To locate the shear strain between [110] and [001] that brings the minimum direct gap of Ga2AsP (P-4m2) to 1.495 eV (tolerance 0.003 eV), we carried out a series of G0W0@PBEsol calculations with VASP. Prior to these calculations, the geometries were relaxed with PBE. Calculations are available only at the following settings: 0, +0.75, +1.5 and +2.25 %.

An initial calculation at 0 % yields 1.501 eV. The first run used the extreme setting and returned a value that was too high. This left settings on a single side of it, of which +0.75 % was tried next. The result was 1.486 eV. Neither 0 % nor +0.75 %, although adjacent and bracketing the target of 1.495 eV, yields a result within the tolerance. The closest is obtained with 0 %, at 1.501 eV. A linear estimate between the two results gives about +0.30 % for the point at which the target would be met.